The task is to find, among 12 films that contain calcium, a crystal with a density of states near the Fermi level of 0.91 states/eV per atom, within 0.06 states/eV per atom. Each candidate is calculated in turn with PBEsol in SIESTA 5.4.2.

From earlier calculations we already know the mean nearest-neighbour distance of each candidate:

```
candidate,crystal structure,film,mean nearest-neighbour distance (Å)
CaCo2SbAs(101),–,"7 Å, Sb at the surface",2.4337
Sr2Ca3(110),–,"10 Å, Sr at the surface",3.7645
Ca2Cu(010),Pnma,8.3 Å,2.7569
Ca3La2(110),–,"10 Å, La at the surface",3.7309
CaNi2Si2(100),I4/mmm,3.9 Å,2.3628
Ba2Ca3(110),–,"10 Å, Ba at the surface",3.7563
CaCo2As2(101),–,"7 Å, As at the surface",2.3846
CaCo2SiAs(101),–,"7 Å, Si at the surface",2.3263
CaYAl4Si4(11-20),–,"8 Å, Y at the surface",2.5959
CaIn(100),I4/mmm,10.9 Å,3.1869
Ca2La3(0001),–,"15 Å, Ca at the surface",3.6581
CaCo2AsP(101),–,"7 Å, P at the surface",2.3277
```

For films that contain calcium, earlier results suggest a simple guide: a larger mean nearest-neighbour distance usually comes with a higher density of states near the Fermi level.

The search begins with CaCo2SiAs(101), which gives 0.79 states/eV per atom. We need to go up, so we try a larger mean nearest-neighbour distance: CaCo2SbAs(101) at 2.4337 Å, which gives 0.88 states/eV per atom. That meets the target of 0.91 states/eV per atom, and this crystal is the one we were after.